**Locating the biaxial strain in the (0001) plane at which SiGe6Sn5 (P31m) attains a prescribed density**

Calculations with GFN1-xTB in tblite are used to determine the biaxial strain in the (0001) plane at which SiGe6Sn5 (P31m) attains a density of 5.247 g/cm³, to within 0.010 g/cm³. Only the settings -1, 0, +1 and +2 % are open to calculation, which means that the value in question has to be located within this fixed set.

A first calculation at 0 % yields 5.385 g/cm³. It is known that stretching a crystal usually lowers its density. With the current value too high, this fixes the side on which the search must continue, and the run with +1 % returned 5.320 g/cm³. Drawing a straight line through the last two points, one expects the target near +2.1 %. The run at +2 %, the nearest setting to this, yields 5.251 g/cm³. The result falls within the tolerance of the target, and the search is complete after three runs.